I ask which of 12 crystals that contain tantalum has a density of states near the Fermi level of 0.57 states/eV per atom, within 0.03 states/eV per atom, and calculate the density of states near the Fermi level one candidate at a time with rev-vdW-DF2 in VASP.

From earlier calculations, I have the following values of mean nearest-neighbour distance for the candidates.

| candidate | mean nearest-neighbour distance (Å) |
|---|---|
| TaAs (WC type) | 2.624 |
| Ta2Mo3 (C2/m) | 2.715 |
| TaSiC2 (Pmm2) | 1.823 |
| TiTaRhRu (P4mm) | 2.652 |
| Ta5Mo (Cmmm) | 2.800 |
| TaCuRhRu (P4mm) | 2.630 |
| Ta3Mo (P2/m) | 2.786 |
| Ta2SnSe4S2 (P3m1) | 2.611 |
| TaTeSe (P-6m2) | 2.708 |
| TaSnSe2S2 (Pm) | 2.538 |
| TaS2 (P6_3/mmc) | 2.476 |
| TaMoSe4 (P-6m2) | 2.573 |

I guide the selection by a trend seen in earlier results for crystals that contain tantalum: a larger mean nearest-neighbour distance mostly comes with a higher density of states near the Fermi level.

For the first candidate, TaMoSe4, the calculation gives 0.44 states/eV per atom. Too low. A crystal with a larger mean nearest-neighbour distance comes next, namely TiTaRhRu at 2.652 Å, which gives 0.82 states/eV per atom. A linear estimate from the last two points gives a mean nearest-neighbour distance of about 2.600 Å. I therefore calculate Ta2SnSe4S2, with 2.611 Å the closest remaining, and get 0.56 states/eV per atom. This crystal matches the target of 0.57 states/eV per atom within the tolerance, so it is the one I was looking for. The search took three runs.